At which biaxial strain in the (0001) plane does the strain normal to the plane of VWSe2S2 (P3m1) reach −0.54 %, within 0.07 %? You answer this with PBE+D3(BJ) calculations in GPAW. You can run the calculation only at -2, -1, +1 and +2 %.

Run one uses +1 % and returns −0.38 %. So far the result is too high. We know that a crystal that is stretched in a plane usually gets thinner across it. This tells us which side to search, and the next run uses +2 %, which gives −0.75 %. None of the available settings works. The results for +1 % and +2 % enclose the target of −0.54 %, and both lie outside the tolerance. Of the two, +1 % comes closest with −0.38 %. A linear estimate places the target at about +1.4 %.